This entry searches 14 crystals of space group P6_3mc for a minimum optical phonon frequency of 86.3 cm⁻¹ within 2.0 cm⁻¹, calculating one candidate at a time by r2SCAN in the unnamed plane-wave code. Earlier calculations give the following values of bulk modulus for the candidates.

| candidate | bulk modulus (GPa) |
|---|---|
| NaHgP | 32.9 |
| Zn2CdTe3 | 45.3 |
| Zn2CdO3 | 128.8 |
| La4CdS6O | 73.6 |
| MoSiC2 | 223.7 |
| TaSiC2 | 209.2 |
| ZnO | 150.1 |
| Zn2HgTe3 | 45.4 |
| MgAuSn | 65.1 |
| HfSiC2 | 172.7 |
| CaCdGeP2 | 55.7 |
| LiZnGe | 57.8 |
| ZnHgS2 | 65.9 |
| HgS | 58.3 |

Earlier results for crystals of space group P6_3mc show that those with a higher bulk modulus mostly have a higher minimum optical phonon frequency, and I use this to guide the choice.

CaCdGeP2 comes first and gives 36.3 cm⁻¹. Since the result lies below the target, I choose a candidate with a higher bulk modulus. It is TaSiC2 (209.2 GPa), and the result is 71.0 cm⁻¹. The value falls short of the target. Next comes MoSiC2, with a higher bulk modulus of 223.7 GPa, and it gives 86.2 cm⁻¹. This is the crystal I was looking for.